Sought is the one among 13 crystals that contain germanium whose volume per atom equals 9.83 Å³ within 0.50 Å³. Each candidate is calculated in turn with PBE using SIESTA 5.4.2.

The following table lists the known mean atomic mass of every candidate.

\begin{tabular}{lrr}
\hline
candidate & structure & mean atomic mass (u) \\
\hline
SiGe & Ama2 & 50.4 \\
Ti3NiPd2Ge3 & Amm2 & 70.3 \\
Co3WSi3Ge & R3 & 64.7 \\
Si2GeSnO8 & Cmmm & 31.3 \\
LiIn2Ge & F-43m & 77.3 \\
La2AuSi3Ge3 & Amm2 & 86.3 \\
Ni2Ir2SiGe3 & Pm & 93.5 \\
Si3Ge4Sn2C & R3m & 62.4 \\
Ge2SnN4 & Pm & 45.7 \\
SiGe3O8 & C2/m & 31.2 \\
Ni3PtSi3Ge & Pm & 66.0 \\
LiPd2Ge & Heusler & 73.1 \\
LiGeBO4 & I-4 & 22.1 \\
\hline
\end{tabular}

For crystals that contain germanium, earlier results point to a trend: a higher mean atomic mass mostly comes with a larger volume per atom. The choice of candidates follows it.

Starting with Ge2SnN4, the calculation gives 14.17 Å³. Since the result is too high, the next candidate has a lower mean atomic mass. SiGe3O8, with 31.2 u, gives 9.46 Å³. That is close enough to 9.83 Å³, so the search stops after two runs.